Finding the biaxial strain in the (001) plane that gives NbRuO4 (Cmmm) the wanted in-plane stress

The question was at which biaxial strain in the (001) plane the in-plane stress of NbRuO4 (Cmmm) comes to -6.10 GPa, within 0.60 GPa. I answered it by calculations with MACE-MPA-0 in MACE 0.3.16. Please keep in mind that the runs are restricted to -2.4, -1.2, +1.2 and +2.4 %.

I began at -1.2 %, which gave -2.94 GPa.

It is known that more stretching needs more tensile stress. As the value was too high, the next run used -2.4 %, and the result was -6.17 GPa. The target is therefore reached at -2.4 %, where the value is -6.17 GPa. This required two runs.